Screening of crystals that contain germanium by minimum direct gap

Which of 9 crystals that contain germanium has a minimum direct gap of 2.065 eV, within 0.070 eV? The minimum direct gap is calculated for one candidate at a time, with PBEsol in GPAW.

Listed below, for each candidate, is the volume per atom as obtained in earlier calculations.

```
candidate	volume per atom (Å³)
GeSiC2 (P6_3mc)	11.198
CdGeN2 (I-42d)	13.040
Ge4TeSeS2 (Cm)	21.741
ZnCu2GeS4 (I-4)	18.307
ZnGe2O3 (C2/m)	13.603
Si2GeN4 (Imma)	8.907
Si5Ge3 (Cmm2)	21.095
SiGe (R3)	21.414
Hf3GeO8 (Pmm2)	10.812
```

Earlier results for crystals that contain germanium show that those with a larger volume per atom mostly have a smaller minimum direct gap. This was used to guide the choice of candidates. First, Ge4TeSeS2 is calculated, giving a minimum direct gap of 0.196 eV. With the result too low, ZnGe2O3 is taken next, as its volume per atom of 13.603 Å³ is smaller. It gives 2.095 eV. The target 2.065 eV is thereby met, so this crystal was taken as the one looked for.